# Tuning the formation energy of YSc4N5 (Immm) by share of Sc replaced by Al

At which share of Sc replaced by Al does the formation energy of YSc4N5 (Immm) come to -1.818 eV/atom, within 0.040 eV/atom? We answer this with calculations using SevenNet-l3i5+D3(BJ) in SevenNet 0.13.0. We restrict the calculations to the settings 0, 25, 50, 75 and 100 %, since the setup admits no others.

We begin with a run at 0 %. It gives -2.029 eV/atom. The value from the first run is too low. That run used an extreme setting, so the search moves to the one side left open and tries 25 %. The result is -1.802 eV/atom. With this result inside the tolerance around the target of -1.818 eV/atom, the search concludes after two runs. Exactly -1.818 eV/atom would follow at about 23.2 %, by interpolation between the runs.